At which biaxial strain in the (010) plane does TiO2 (Pbca) have a mean nearest-neighbour distance of 1.927 Å, within 0.001 Å? To find out, we run Buckingham calculations in LAMMPS at several settings. Here the available settings are -1.6, -0.8, 0, +0.8 and +1.6 %, and results exist for no others.

We begin at 0 % and obtain 1.920 Å.

As the value we have is too low, we use the fact that stretching a crystal usually moves its atoms apart to decide where to go next. This points to +1.6 %, for which the calculation gives 1.927 Å.

With this result inside the tolerance, the search is finished.